Using LDA in VASP, I searched 10 crystals of four elements for a volume per atom of 11.3 Å³, within 0.6 Å³, one calculation at a time.

The mean atomic mass is already known for all candidates, as listed here:

| candidate | structure | mean atomic mass (u) |
|---|---|---|
| LaYBi2Se4 | P4/mmm | 120.2 |
| HfW2MoN2 | P4mm | 111.7 |
| Fe3CoNiPd | P4mm | 65.3 |
| InPb2SbO6 | P4/mmm | 74.7 |
| ScAuSeS | P3m1 | 88.2 |
| ZnHgSeS | R3m | 94.3 |
| RbPbI2Br | Pmmm | 125.3 |
| La2ScAlO6 | R-3 | 44.6 |
| TaMoSiC | R3m | 79.2 |
| NaLaSn2O6 | Pmm2 | 49.5 |

In earlier results for crystals of four elements, a higher mean atomic mass is mostly paired with a larger volume per atom. I used that pattern to decide which candidate to try.

I started with InPb2SbO6, which gives 13.4 Å³. The value is too high, so the next candidate has a lower mean atomic mass: Fe3CoNiPd, at 65.3 u, giving 11.4 Å³. With this, the search is over: this crystal is the one I was after.